## Matching a required band gap within a set of crystals of space group C2/m

I ask which of 11 crystals of space group C2/m has a band gap of 4.58 eV, within 0.20 eV, and calculate the band gap one candidate at a time with LDA in Quantum ESPRESSO. All structures were relaxed with PBEsol prior to the calculations reported here.

The mean atomic mass is already known for every candidate and is listed below.

```
candidate   mean atomic mass (u)
Sc2GaIn3N6                 49.01
Y2Si2O7                    31.45
Ti2TaNbO8                  41.47
Zr5Hf2N7                   65.08
Li3Al2GaO6                 20.04
TiMoN2O2                   33.97
Cr2CoNiO8                  29.13
TaInN2O                    67.96
Al2O3                      20.39
Pd3Pt2                    141.88
Zn13Fe                     64.70
```

Earlier results for crystals of space group C2/m show that those with a higher mean atomic mass mostly have a smaller band gap. I use this trend to guide the choice of the next candidate.

1. Cr2CoNiO8 is calculated first and gives 0.00 eV.
2. Too low. A crystal with a lower mean atomic mass comes next, namely Li3Al2GaO6 at 20.04 u, which gives 5.20 eV.
3. A straight line through the last two results puts the target at a mean atomic mass of about 21.12 u. Of the remaining candidates, Al2O3 (20.39 u) comes closest and gives 4.56 eV.

I therefore take this crystal as the one I was looking for, since its result meets the target within the tolerance. In total I made three runs.